The biaxial strain in the (100) plane at which SiGeSn2O8 (C2) reaches a chosen volume per atom

For SiGeSn2O8 (C2), the aim was to find the biaxial strain in the (100) plane at which the volume per atom reaches 15.687 Å³, to within 0.020 Å³. The calculations were made with PBEsol in VASP. Only the settings -0.75, 0, +0.75 and +1.5 % can be run, and no values in between.

The first run, at 0 %, gave 15.806 Å³. With the result too high, I relied on the fact that stretching a crystal usually gives it more volume. That points towards −0.75 %, which gave 15.691 Å³. With this result the target is met within the tolerance, after two runs.